The question is which pressure brings the lattice parameter c of NiCu (R-3m) to 12.26 Å, within 0.01 Å. Calculations with PET-MAD-S 1.6 in UPET answer it. Runs are available only at 0, 2, 4 and 6 GPa.

The first run, at 2 GPa, gives 12.21 Å.
The last result was too low. Given that pressure usually shortens the lattice parameters, 0 GPa is chosen next. It yields 12.26 Å.
This is within tolerance. The search ends.